# Searching among crystals with the antifluorite structure for a chosen melting point

Among 8 crystals with the antifluorite structure, is there one whose melting point comes to 972.0 K, within 20.0 K? The melting point of each candidate is worked out in turn, using r2SCAN in VASP. Melting points come from a machine-learned potential, with a correction to r2SCAN.

Previous calculations supply the Debye temperature of all the candidates, gathered in the table below.

```
candidate  elastic Debye temperature (K)
Mg2Si                                601
Rb2Se                                137
Al2Au                                310
Ca2Si                                391
Mg2Ge                                472
K2Se                                 192
Mg2Pb                                261
Al2Pt                                307
```

Previous results for crystals with the antifluorite structure suggest a useful rule: where the Debye temperature is higher, the melting point is mostly higher too. The search makes use of this.

For Rb2Se, the first crystal calculated, the melting point is 950.0 K. The result falls short, pointing to a crystal with a higher Debye temperature. We take K2Se, at 192 K, and obtain 977.2 K. This crystal is the one the search set out to find.